The aim is to determine the share of S replaced by Se for which GaAg2BS4 (I-4) attains a band gap of 1.392 eV, within a tolerance of 0.040 eV. The calculations are carried out in the unnamed plane-wave code with r2SCAN+D3(BJ). Calculations are available only at the following settings: 0, 25, 50, 75 and 100 %.

Starting at 75 %, the value obtained is 1.664 eV.
Being too high, this value calls for a second run, since the direction cannot be inferred from one point. At 100 % the result is 1.415 eV.
With this result inside the tolerance, the search is complete after two runs.